To find which of 10 crystals of space group Pmn2_1 has a lattice parameter a of 3.51 Å within 0.03 Å, calculations with rVV10 in the unnamed code were carried out candidate by candidate. The following table gives the known mean atomic mass of every candidate.

| candidate | mean atomic mass (u) |
|---|---|
| Sn2SeS | 87.1 |
| TiSnSe4 | 80.4 |
| GeSnO2 | 55.8 |
| GePbSe2 | 109.4 |
| WSe2 | 113.9 |
| Ge2SeS | 64.1 |
| Pb2SeS | 131.4 |
| ZrPtSi2 | 85.6 |
| Ge2BrN | 59.8 |
| GeSnSe2 | 87.3 |

Among crystals of space group Pmn2_1, a higher mean atomic mass has been found in earlier results to go mostly with a larger lattice parameter a, and the choice of candidates was guided accordingly.

For Pb2SeS, the first candidate, the calculation gave 4.34 Å. As the value exceeded the target, TiSnSe4, whose mean atomic mass is lower at 80.4 u, was calculated next and gave 3.72 Å. A straight line through the last two results indicates a mean atomic mass near 63.1 u. Among those left, Ge2SeS (64.1 u) is nearest and gave 3.83 Å. Contrary to expectation, the result for Ge2SeS lies further from the target, so the mean atomic mass alone is not decisive. Further candidates were then calculated. A crystal with a lower mean atomic mass was needed after this high value, and GeSnO2, at 55.8 u, was calculated, giving 3.29 Å. By a linear estimate from the two latest results, the target corresponds to a mean atomic mass of about 59.2 u. The closest remaining candidate, Ge2BrN at 59.8 u, yielded 3.51 Å. This crystal was therefore identified as the one sought, after five runs.